To answer at which strain along [001] under uniaxial stress the transverse strain of SrSe (rock salt) reaches -0.22 % within 0.05 %, runs with SevenNet-0 in SevenNet are carried out. Within this work, runs are possible at -2.4, -1.2, +1.2 and +2.4 % and at no other settings.

The first run, at -1.2 %, gives 0.24 %. It is known that a crystal that is stretched in one direction usually shrinks across it. With the present value too high, the next run therefore uses +2.4 %, which yields -0.45 %. The last two runs, joined by a straight line, place the target at about +1.2 %. At +1.2 %, the nearest setting to that, the result is -0.23 %. This is within the tolerance, so the search ends here.